For MgAl2O4 (spinel), the question is which biaxial strain in the (001) plane brings the mean nearest-neighbour distance to 1.8672 Å, within 0.0030 Å. This is answered by calculations with rigid-ion Morse in LAMMPS. Runs are limited to -4.5, -3, -1.5 and 0 %, and no intermediate settings are available.

A first calculation is made at 0 % and gives 1.9168 Å.

Physically, stretching a crystal usually moves its atoms apart. As the value so far is too high, the next run was made with -1.5 %, which yields 1.8999 Å.

From the last two runs, a linear estimate puts the target at roughly -4.4 %. The run at -4.5 %, the nearest available setting, gives 1.8664 Å.

This lies within the tolerance, and the search is complete after three runs in total.